Which biaxial strain in the (100) plane gives In3AsP2 (I-4m2) a band gap of 0.235 eV? A deviation of up to 0.002 eV is accepted. The band gap is calculated with PBEsol in the unnamed plane-wave code. Only -1.6, -0.8, 0 and +1.6 % are open to calculation.

A first calculation at 0 % gives 0.222 eV. The value is too low. One run cannot tell the direction. We try -0.8 % next and get 0.236 eV. The target is 0.235 eV, and this result lies within the tolerance. We stop here.